The question is which of 11 crystals of space group Pm that contain arsenic has a volume per atom of 27.0 Å³, within 0.4 Å³. I calculated the volume per atom one candidate at a time with PET-OMAD-S in UPET 0.3.1.

I started from the mean atomic mass, which is known for all candidates:

```
candidate,mean atomic mass (u)
AlGaIn6Sb4As4,98.27
Al4SbAsP2,45.82
Al6AsN5,25.57
GaIn3As2P2,78.25
Al2GaInSb2As2,78.98
Al2GaIn2As3P2,64.00
In4B2AsP5,59.22
In3SbAsP,95.35
GaAlAs2,61.64
Ga3InAs3P,72.47
Al2Ga2As3P,56.14
```

In earlier results for crystals of space group Pm that contain arsenic, the ones with a higher mean atomic mass mostly had a larger volume per atom, which is what I used here.

For Al4SbAsP2, my first candidate, the volume per atom is 23.0 Å³.

The value is too low, so Al2GaIn2As3P2 is tried next for its higher mean atomic mass of 64.00 u. It gives 23.8 Å³.

That is too low. The next candidate has a higher mean atomic mass. It is GaIn3As2P2, at 78.25 u, and it gives 25.3 Å³.

The straight line through the last two points hits the target around a mean atomic mass of 94.40 u. In3SbAsP is closest among the rest, with 95.35 u, and gives 29.2 Å³.

A straight line through the last two results puts the target at a mean atomic mass of about 85.70 u. Of the candidates left, Al2GaInSb2As2 comes nearest with 78.98 u, and it gives 27.1 Å³.

So this is the crystal I was looking for.